The pressure at which the mean nearest-neighbour distance of GaCu6Sb (Pmm2) reaches 2.506 Å, within 0.003 Å, is sought by calculations with PBEsol in VASP. Calculations can be carried out at 0, 5, 10 and 15 GPa and at no other settings.

A first run is made at 0 GPa and gives 2.569 Å. The value obtained so far is too high. Since pressure usually brings the atoms closer together, 5 GPa was run next, and 2.545 Å was obtained. By linear estimate, the target should be reached at about 13.1 GPa. The next run is therefore made at 15 GPa, which gives 2.505 Å. The result is close enough to 2.506 Å, so the search is ended. In total, three runs were made.

The table below lists every run described above, in the order performed.

\begin{tabular}{lr}
\hline
pressure (GPa) & mean nearest-neighbour distance (Å) \\
\hline
0 & 2.569 \\
5 & 2.545 \\
15 & 2.505 \\
\hline
\end{tabular}